Which share of S replaced by Se brings the lattice parameter b of MgSnPb4S6 (P2/m) to 4.275 Å? We accept anything within 0.008 Å. To find out, we run PBE in VASP. The catch is that runs exist for 0, 33.3, 66.7, 83.3 and 100 % and for nothing in between.

First try: 0 %. That gives 4.137 Å.

At the extreme setting used first, the computed value is too low. The remaining settings lie on a single side, and 33.3 % is taken next. It gives 4.181 Å.

The trend is right. We just need more of it, so we run at 83.3 %. That gives 4.273 Å.

That result falls inside the tolerance. The search ends here, with three runs in total.